## Pressure as a means of setting the lattice parameter c of HfPtSe4 (P2/m)

The aim is to find the pressure that brings the lattice parameter c of HfPtSe4 (P2/m) to 5.8847 Å with a tolerance of 0.0200 Å. Calculations are carried out at the PBE+D3(BJ) level in GPAW 26.7.0. No settings other than 0, 2, 4, 6 and 8 GPa were included in the calculations.

At 4 GPa, the first run returns 5.9447 Å. The present value is too high. Because pressure usually shortens the lattice parameters, the appropriate next setting is 8 GPa, and this yields 5.7952 Å.

A straight line through the last two runs reaches the target at approximately 5.6 GPa. The nearest available setting, 6 GPa, gives 5.8737 Å. The target is reproduced within the tolerance, and the search terminates at this point.